The question addressed here is at which pressure the volume per atom of TiN (rock salt) comes to 9.740 Å³ within 0.008 Å³. Calculations with RPBE in VASP 6.6.1 provide the answer. Calculations are available only at the settings 0, 1.5, 3 and 4.5 GPa.

Starting at 0 GPa, the calculation returns 9.797 Å³. Physical reasoning fixes the next step. The present value is too high, and pressure lowers the volume per atom, so the search continues with 1.5 GPa, giving 9.743 Å³. This value lies within the tolerance of the target, so the search stops here.